The target is a mean nearest-neighbour distance of 2.077 Å for AlN (wurtzite), within 0.010 Å, and the setting to find is the share of Al replaced by In. The runs used MACE-MPA-0 in MACE 0.3.16. Settings other than 0, 25, 50, 75 and 100 % cannot be run.

Starting at 50 % gives 1.961 Å. The value is too low. With only one run the direction is unknown, so I tried 100 %, which gives 2.188 Å.

From a straight line through the last two points, the target falls at about 76 %. At 75 %, the nearest setting, the result is 2.073 Å. This meets the target of 2.077 Å within the tolerance, and the search stops after three runs.